To find the biaxial strain in the (001) plane that brings the volume per atom of AlGa3Sb4 (Cm) to 28.83 Å³ (within 0.08 Å³), a series of PBEsol+D3(BJ) calculations was run in SIESTA. Runs are available only at -1.2, 0, +1.2 and +2.4 %.

A first calculation at 0 % returns 28.28 Å³. Current result: too low. It is known that stretching a crystal usually gives it more volume. That points to +1.2 %, which gives 28.69 Å³. Not far enough yet. At +2.4 %, one step further, the result is 29.10 Å³. No available setting meets the target. Neighbours +1.2 % and +2.4 % bracket 28.83 Å³, yet both miss the tolerance. Closest: +1.2 %, at 28.69 Å³. Linear interpolation puts the target at about +1.6 %.

All runs described above are listed below in the order they were made.

```
strain (%)  volume per atom (Å³)
0                          28.28
1.2                        28.69
2.4                        29.10
```